This search goes through 10 crystals of space group C222 looking for a maximum zone-centre phonon frequency without LO shift of 506.5 cm⁻¹, within 10.0 cm⁻¹. We run SevenNet-0 in SevenNet on one candidate at a time. We already have the bulk modulus for all candidates from earlier work, as follows.

\begin{tabular}{lr}
\hline
candidate & bulk modulus (GPa) \\
\hline
Al4Ga2As4PN & 74.50 \\
K4AuPd3Pb4 & 28.68 \\
Ta2NbGe6 & 154.85 \\
Ga6P5N & 71.61 \\
In6P5N & 57.94 \\
Hf2CoNi3Si4 & 173.33 \\
Ti3WO8 & 162.26 \\
Al6P5N & 99.56 \\
AlIn3Tl2Sb6 & 37.26 \\
NiAuSn8 & 52.30 \\
\hline
\end{tabular}

We lean on earlier results for crystals of space group C222, in which a higher bulk modulus mostly goes together with a higher maximum zone-centre phonon frequency without LO shift.

The first candidate is Al4Ga2As4PN, and it gives 399.9 cm⁻¹. That is too low, so we moved to a crystal with a higher bulk modulus: Al6P5N, at 99.56 GPa. It gives 440.4 cm⁻¹. Drawing a straight line through the two latest results, the target should sit at a bulk modulus of roughly 140.46 GPa. Among those left, Ta2NbGe6 is nearest at 154.85 GPa. Its result is 222.1 cm⁻¹. For Ta2NbGe6 the result moved away from the target, which shows that the bulk modulus alone does not settle it. The search continues. Since we fell short, the next candidate is Hf2CoNi3Si4, whose bulk modulus is higher at 173.33 GPa. It comes out at 504.3 cm⁻¹. This crystal meets the target of 506.5 cm⁻¹, which completes the search.